Searching crystals of three elements for a target minimum direct gap

We look for a crystal among 15 crystals of three elements whose minimum direct gap is 3.176 eV, to within 0.200 eV. Each candidate is calculated separately with MS2, using VASP 6.6.1. The crystal structures had been relaxed with LDA before these calculations.

The table below lists the mean atomic mass of each candidate, which is already known.

| candidate | structure | mean atomic mass (u) |
|---|---|---|
| ZrHf3O8 | P-4m2 | 63 |
| TiGeO4 | P2_1 | 31 |
| BaCaH4 | P-6m2 | 30 |
| Si2GeN4 | Pm | 26 |
| Pb2TeSe | R-3m | 155 |
| Hf3TiO8 | P-4m2 | 59 |
| ZrTiO4 | I-4m2 | 34 |
| Hf3SnO8 | P-4m2 | 65 |
| GaInP2 | P3m1 | 62 |
| ZrHfO4 | P-4m2 | 56 |
| ZrSiO4 | P-4m2 | 31 |
| ZrGeO4 | P-4m2 | 38 |
| SiGeO4 | P2_1 | 27 |
| GaInAs2 | P3m1 | 84 |
| Ga5Sb2As3 | I-4m2 | 82 |

To guide the choice, we rely on a trend seen in earlier results for crystals of three elements: where the mean atomic mass is higher, the minimum direct gap is mostly smaller.

For GaInAs2, the first candidate, the minimum direct gap is 0.172 eV.

Since we are below the target, we move to a lower mean atomic mass. Si2GeN4, at 26 u, gives 4.244 eV.

Linear estimate from the last two points: a mean atomic mass of about 41 u. The closest remaining candidate is ZrGeO4, at 38 u, and it yields 1.481 eV.

That is too low, so a crystal with a lower mean atomic mass is next: SiGeO4, with a mean atomic mass of 27 u. It gives 4.507 eV.

That is too high, so a crystal with a higher mean atomic mass is next: ZrTiO4, with a mean atomic mass of 34 u. It gives 3.018 eV.

The search is complete: this is the crystal we were after, found after five runs.